### Searching among crystals of space group F-43m for a crystal with a chosen density of states near the Fermi level

Which of 8 crystals of space group F-43m reaches a density of states near the Fermi level of 0.56 states/eV per atom, within 0.02 states/eV per atom? To answer this, the density of states near the Fermi level is computed with revTPSS in VASP for one candidate at a time. A prior relaxation with PBEsol provided the crystal structures on which these calculations are based.

The following table lists the known mean atomic mass of each candidate.

| candidate | mean atomic mass (u) |
|---|---|
| MnInNiPd | 83.7 |
| MnNiRhGe | 72.3 |
| BaGaCuH6 | 30.7 |
| Cu2AgSn | 88.4 |
| CaLiAlAg | 45.5 |
| BaAlCuH6 | 26.0 |
| MnInNiAu | 106.4 |
| BaInCuH6 | 35.7 |

For crystals of space group F-43m, a higher mean atomic mass has mostly been found together with a higher density of states near the Fermi level in earlier results. The search uses this to decide which candidate to calculate next.

The search starts with BaAlCuH6, and the calculation gives 0.05 states/eV per atom.

The result falls short of the target, so the search moves to MnInNiPd, whose mean atomic mass of 83.7 u is higher. It gives 0.56 states/eV per atom.

The result matches the target of 0.56 states/eV per atom within the tolerance, so the search stops with this crystal.